The task is to find, among 11 point defects in crystals that contain silicon, a crystal whose maximum gap near the Fermi level is 2.158 eV to within 0.100 eV. I run r2SCAN calculations in the unnamed code for one candidate after another.

I start from the distance to the site's neighbours of each candidate, known from earlier calculations:

```
candidate   crystal structure                      defect  mean distance to neighbours (Å)
MoSiSn                 P3_212  In-doped, cell of 27 atoms                           2.8134
Si7Ge3                   Imm2                    16.7% As                           2.4499
SiO2                 P4_12_12                     6.25% C                           1.8123
ZnCu2SiTe4              I-42m  Au-doped, cell of 32 atoms                           2.7113
CdCuAgSiS4                I-4  Br-doped, cell of 32 atoms                           2.8413
Si3Ge3N8                 Imm2  Al-doped, cell of 28 atoms                           1.8723
MgZnSi2O6                  R3  In-doped, cell of 40 atoms                           2.0867
SiGe2Sn3N8                 Pm  Sb-doped, cell of 42 atoms                           2.0358
Si                       Cmcm  Fe-doped, cell of 36 atoms                           2.2697
HfSi2N4                    Cc                     4.17% O                           1.7315
SiC                       R3m                     12.5% O                           2.1380
```

I choose the next candidate using a trend from earlier results: in point defects in crystals that contain silicon, a larger distance to the site's neighbours mostly comes with a smaller maximum gap near the Fermi level.

I begin the search with Fe-doped Si and obtain a maximum gap near the Fermi level of 0.363 eV.

Too low, so the next candidate should have a smaller distance to the site's neighbours. I pick HfSi2N4 with 4.17% O, with 1.7315 Å, which gives 2.160 eV.

That matches the target of 2.158 eV, and I stop after two runs.